# Selecting one of the crystals of the Cu3Au type by its density

Among 11 crystals of the Cu3Au type, we seek one whose density is 11.210 g/cm³, to within 0.500 g/cm³. Each candidate is calculated in turn with PBEsol, using CP2K 2026.2. For all candidates, the mean atomic mass is known in advance. The values are as follows.

```
candidate  mean atomic mass (u)
TaPt3                     191.5
ZnPt3                     162.7
VPt3                      159.0
Zr3Ti                      80.4
LuTl3                     197.0
BaSn3                     123.4
ZnAg3                      97.2
AlPd3                      86.6
NbPt3                     169.5
Ti3Mn                      49.6
Pd3Sn                     109.5
```

The choice is guided by a tendency seen in earlier results for crystals of the Cu3Au type: a higher mean atomic mass mostly goes with a higher density.

The first calculation, for AlPd3, yields a density of 9.988 g/cm³.

Since the value is too low, the next candidate should have a higher mean atomic mass. We choose ZnAg3 (97.2 u), which gives 10.044 g/cm³.

Too low a value calls for a higher mean atomic mass. The next candidate is Pd3Sn, at 109.5 u, and it yields 11.243 g/cm³.

This crystal is therefore the one sought, and the search ends here.